Which of 9 crystals of space group P4/mmm has a maximum zone-centre phonon frequency without LO shift of 180.1 cm⁻¹ within 20.0 cm⁻¹? Candidates calculated in turn with PBEsol using VASP.

Mean atomic mass is available for every candidate:

```
candidate  mean atomic mass (u)
Na2Mg3P2S                  26.6
Co2AgW                    102.4
Ca2ZrSnO6                  38.6
YScAs2                     70.9
TiPd                       77.1
CsN3                       43.7
CaMg2BiN                   62.3
Pb4TeSe2S                 143.3
Lu2MgTiO6                  51.8
```

Among crystals of space group P4/mmm, those with a higher mean atomic mass have mostly had a lower maximum zone-centre phonon frequency without LO shift in earlier results, so the search uses mean atomic mass as a guide.

The first candidate, Lu2MgTiO6, gives 850.1 cm⁻¹. Above target, so higher mean atomic mass next: Co2AgW, mean atomic mass 102.4 u, gives 269.4 cm⁻¹. Above target. The next candidate, Pb4TeSe2S, has a higher mean atomic mass of 143.3 u and returns 183.1 cm⁻¹. This is the crystal sought. Search closed.